Our target is a band gap of 3.45 eV, with a tolerance of 0.10 eV, somewhere among 9 crystals of space group I-42m. We calculate the candidates one by one with PBEsol in SIESTA.

The table below lists the volume per atom of every candidate, as known from earlier calculations.

\begin{tabular}{lr}
\hline
candidate & volume per atom (Å³) \\
\hline
Cu3AsSe4 & 22.0 \\
In2CdGeSb4 & 33.4 \\
Al4CSN2 & 12.8 \\
NaMg2AlSe4 & 26.5 \\
Zr3HfO8 & 11.1 \\
Au3AsSe4 & 26.3 \\
Ag3AsSe4 & 26.4 \\
K2CaSiO4 & 15.9 \\
LiMg2AlSe4 & 25.0 \\
\hline
\end{tabular}

Earlier results for crystals of space group I-42m show that those with a larger volume per atom mostly have a smaller band gap. This guides which candidate to try next.

Our first calculation, for LiMg2AlSe4, gives a band gap of 2.78 eV. The result is below the target. We move to a crystal with a smaller volume per atom, K2CaSiO4 at 15.9 Å³, and obtain 3.39 eV. Its result is within the tolerance, so the search stops here with this crystal as the answer.